This memo tracks a search: for LuPb2AsO6 (P4/mmm), what pressure brings the density to 9.72 g/cm³ within 0.05 g/cm³? Each run uses PBEsol in VASP 6.6.1. We can run the calculations at 0, 5, 10, 15 and 20 GPa and at no other settings.

Starting point: 10 GPa, which gives 10.03 g/cm³. So far the result is too high. We know that pressure raises the density, so that points to 5 GPa as the next setting. It gives 9.75 g/cm³. That result is within the tolerance, which wraps up the search after two runs.